The search looks among 13 crystals that contain magnesium for one with a band gap of 3.50 eV ± 0.10 eV. Candidates are calculated one by one with PBE in GPAW 26.7.0. Crystal structures were taken from earlier PBEsol relaxations.

The mean atomic mass of each candidate is already known and listed below.

| candidate | mean atomic mass (u) |
|---|---|
| MgZn4CdO6 (P3) | 41.19 |
| Mg2AsCl (R3m) | 39.75 |
| Mg4HfGeO8 (P3m1) | 34.02 |
| Mg2Ge3Sn3O8 (Pm) | 46.91 |
| BaSr3Mg2P3Cl3 (Cm) | 54.01 |
| MgCd3TeSe3 (P3m1) | 90.76 |
| MgZn2CdS4 (Pm) | 49.46 |
| CaMgC2O6 (R-3) | 18.44 |
| Sr2MgWO6 (I4/m) | 47.94 |
| MgCd4O5 (I-4) | 55.39 |
| MgS (P6_3mc) | 28.18 |
| MgAg2SiTe4 (I-4) | 97.32 |
| BaCaMg4As4 (P2/m) | 57.43 |

The search draws on a trend seen earlier for crystals that contain magnesium: a higher mean atomic mass mostly comes with a smaller band gap.

Candidate 1, MgAg2SiTe4, yields 0.88 eV. Since the value is below the target, the next candidate has a lower mean atomic mass: BaCaMg4As4 at 57.43 u, giving 1.09 eV. That is too low, so a crystal with a lower mean atomic mass comes next: MgS, with a mean atomic mass of 28.18 u. It gives 3.49 eV. This crystal fits the requirement within the tolerance, which completes the search after three runs.